The aim is to find, among 10 crystals that contain carbon, one with a minimum direct gap of 3.217 eV, within 0.100 eV. Candidates are calculated one by one with PBE+D3(BJ) in Quantum ESPRESSO. The geometries used here were relaxed with PBEsol in an earlier step.

The table lists the known mean atomic mass of each candidate.

```
candidate          mean atomic mass (u)
LaCuC2O6 (R-3)                       32
CuAsC2O6 (R-3)                       26
Si3C5 (P-43m)                        18
SiC5 (P3m1)                          15
Ge3C5 (P-43m)                        35
SiC (P6_3mc)                         20
SnC (R3m)                            65
SiC (R3m)                            20
SiC (zinc blende)                    20
CuSbC2O6 (R-3)                       31
```

Among crystals that contain carbon, earlier results link a higher mean atomic mass to a smaller minimum direct gap in most cases. The search uses this.

The first run, on SiC (R3m), yields 2.955 eV. This is too low, so the next candidate has a lower mean atomic mass: Si3C5, at 18 u. It gives 1.400 eV. The value of Si3C5 went the wrong way, so the mean atomic mass does not settle the result on its own. The search continues. A lower mean atomic mass should raise the result, so SiC5 (15 u) follows and gives 3.160 eV. This crystal fits the target, and no further candidates are needed.